In this section I try to find which of 13 crystals of space group R3m has a minimum direct gap of 0.80 eV to within 0.06 eV, calculating the minimum direct gap of one candidate after another with rev-vdW-DF2 in Quantum ESPRESSO 7.5.

The volume per atom of each candidate is already known from earlier calculations and is listed in the table below.

```
candidate  volume per atom (Å³)
SiPbSbAs                 33.574
ZnPbS2                   26.130
HfSeS                    23.567
Ga2TeSe                  27.778
MoSeS                    19.132
ZnSnSe2                  27.653
CdSnS2                   27.832
WSeS                     19.339
AlSe                     25.016
PbSnS2                   31.605
AgBiNCl                  19.605
SnPbTeSe                 30.758
TiPbSeC                  24.579
```

The choice of candidates was guided by earlier results for crystals of space group R3m, which show that those with a larger volume per atom mostly have a smaller minimum direct gap.

I started with Ga2TeSe, and its minimum direct gap comes out as 0.28 eV. The result is too low, which points to a smaller volume per atom. The next candidate is therefore HfSeS, with a volume per atom of 23.567 Å³, and it gives 0.98 eV. The last two results give a straight line that reaches the target at a volume per atom of roughly 24.650 Å³, and TiPbSeC, whose volume per atom of 24.579 Å³ is nearest among those left, gives 0.79 eV. This value is sufficiently close to the target, so this crystal is the one the search was aiming for.